# On the choice of biaxial strain in the (0001) plane for a given electronic permittivity of SiC (P6_3mc)

The question addressed is which biaxial strain in the (0001) plane brings the electronic permittivity of SiC (P6_3mc) to 7.26, within 0.02. Answers are obtained from PBE calculations carried out in VASP. Calculations are available only at the following settings: -3, -1.5, 0, +1.5 and +3 %.

Starting at 0 %, one obtains 7.13. The value is too low. Since one run alone does not indicate the direction, a further calculation is performed at +3 %. It yields 7.29.

With the target bracketed by the runs at 0 % and +3 %, the calculation is repeated at +1.5 %, which lies in between, and gives 7.20. The search ends without a setting that satisfies the tolerance. Between the neighbouring settings +1.5 % and +3 % the result passes the target of 7.26, but neither is close enough. The best available is +3 %, at 7.29. Linear interpolation places the target at about +2.5 %.